**Tuning the lattice parameter c of TiWO4 (Cmmm) through the pressure**

The aim of this part of the work was to locate the pressure for which the lattice parameter c of TiWO4 (Cmmm) equals 2.807 Å within a tolerance of 0.001 Å. The calculations were carried out with PBEsol in the unnamed code. Since runs are possible only at 0, 2, 4, 6 and 8 GPa, the answer is restricted to these values.

The search started from 6 GPa, which gives a value of 2.813 Å. It is known that pressure usually shortens the lattice parameters. As the current result was too high, this pointed to 8 GPa as the next setting, and the run there gave 2.807 Å. This is close enough to the target of 2.807 Å to fall within the tolerance, which ended the search.